The question is which of 11 crystals of space group P3m1 that contain nitrogen has a Young's modulus of 63.56 GPa, within 10.00 GPa. We calculate the Young's modulus one candidate at a time with PET-MAD-S 1.6 in UPET 0.3.1. Here is the formation energy of each candidate, taken from earlier calculations:

| candidate | formation energy (eV/atom) |
|---|---|
| Nb2VCN2 | -1.0275 |
| LaAlInN3 | -0.7129 |
| Al3In3Sb4N2 | -0.0719 |
| Al4In2As5N | -0.4611 |
| ZnSiN2 | -0.6808 |
| Ga3AsPN | -0.2632 |
| ZrNbCN | -1.2374 |
| ScIn5N6 | -0.4230 |
| HfNbCN | -1.2535 |
| TiNbCN | -0.9140 |
| InB3N4 | -0.3844 |

For crystals of space group P3m1 that contain nitrogen, earlier results point to a trend: as the formation energy goes up, the Young's modulus mostly goes down. So a higher formation energy suggests a lower Young's modulus, and we pick accordingly.

1. Our first run is on LaAlInN3, which gives 134.80 GPa.
2. Too high. Next is Al4In2As5N, whose formation energy is higher at -0.4611 eV/atom, and it gives 95.35 GPa.
3. From the last two runs, a linear estimate suggests a formation energy near -0.2582 eV/atom. Ga3AsPN is closest among the rest at -0.2632 eV/atom, and it comes out at 124.79 GPa.
4. That went the wrong way. Ga3AsPN does not follow the rule of thumb, which tells us formation energy is not all that counts. On with the search. Since the value is too high, we try Al3In3Sb4N2, which has a higher formation energy of -0.0719 eV/atom. Result: 58.31 GPa.

So this is the one, and the search ends here.